# InGaZnO4 (R3m): adjusting the biaxial strain in the (0001) plane to set the band gap

To find the biaxial strain in the (0001) plane at which InGaZnO4 (R3m) has a band gap of 1.157 eV (within 0.002 eV), I ran PBE calculations in SIESTA. Calculations can only be done at 0, +0.8, +1.6 and +2.4 %.

Starting at 0 %, the result is 1.164 eV. The opening run was at the limit of the settings and gave too high a value. All other settings are therefore on the same side, and +1.6 % came next. It returned 1.134 eV.

The target lies between the results at 0 % and +1.6 %, so the next run is at +0.8 %, between the two. It gives 1.158 eV. That meets the target within the tolerance, and the search ends there. An interpolation between the runs puts the exact value of 1.157 eV at roughly +0.833 %.

The table below lists every run from the steps above in chronological order.

| strain (%) | band gap (eV) |
|---|---|
| 0 | 1.164 |
| 1.6 | 1.134 |
| 0.8 | 1.158 |